Among 12 crystals of space group R3c, one with a minimum direct gap of 1.5 eV within 0.1 eV is sought. LDA calculations in CP2K, one candidate at a time. Prior structure relaxation: PBEsol.

Mean atomic mass, already known, for each candidate:

```
candidate  mean atomic mass (u)
ScGaO3                     32.5
AlInS3                     47.6
BiFeO3                     62.6
ScInO3                     41.6
YScO3                      36.4
AlInO3                     38.0
GaInO3                     46.5
TiMnO3                     30.2
MgPbO3                     55.9
Ag3AsS3                    70.7
AlGaO3                     28.9
ScAlO3                     24.0
```

In earlier results for crystals of space group R3c, mean atomic masses and minimum direct gaps mostly move in opposite directions: a higher mean atomic mass usually means a smaller minimum direct gap. This guides the choice.

First candidate: MgPbO3, 1.1 eV.

Below the target, so a lower mean atomic mass is tried next. AlInS3, at 47.6 u, gives 1.5 eV.

AlInS3 meets the target with 1.5 eV, after two runs.